The aim is to find, among 10 crystals that contain titanium, one with a maximum zone-centre phonon frequency without LO shift of 324.73 cm⁻¹, within 20.00 cm⁻¹. Candidates are calculated one after the other with PBEsol in VASP 6.6.1. Earlier calculations give the mean nearest-neighbour distance of each candidate:

<table>
<tr><th>candidate</th><th>mean nearest-neighbour distance (Å)</th></tr>
<tr><td>TiTaAl2 (Cmmm)</td><td>2.80</td></tr>
<tr><td>TiTaB2 (P4/mmm)</td><td>2.26</td></tr>
<tr><td>Ti3GeC2 (P6_3/mmc)</td><td>2.20</td></tr>
<tr><td>TiGe3 (I4/mmm)</td><td>2.70</td></tr>
<tr><td>TiAlNiCu (P4mm)</td><td>2.51</td></tr>
<tr><td>HfTiSiC (Pmn2_1)</td><td>2.22</td></tr>
<tr><td>ZrTiNi2 (Heusler)</td><td>2.66</td></tr>
<tr><td>Hf3TiO8 (I-42m)</td><td>1.97</td></tr>
<tr><td>TiGe3O8 (C2/m)</td><td>1.90</td></tr>
<tr><td>TiRh (CsCl type)</td><td>2.66</td></tr>
</table>

Previous results on crystals that contain titanium indicate that the maximum zone-centre phonon frequency without LO shift is mostly lower when the mean nearest-neighbour distance is larger. This trend directs the search. The calculation for Ti3GeC2 comes first and yields 678.12 cm⁻¹. The value is too high. The candidate ZrTiNi2 has a larger mean nearest-neighbour distance, 2.66 Å, and its result is 228.19 cm⁻¹. Linear estimate from the last two results: a mean nearest-neighbour distance of about 2.56 Å. The closest remaining candidate is TiAlNiCu, at 2.51 Å. Result: 306.48 cm⁻¹. The search ends with this crystal.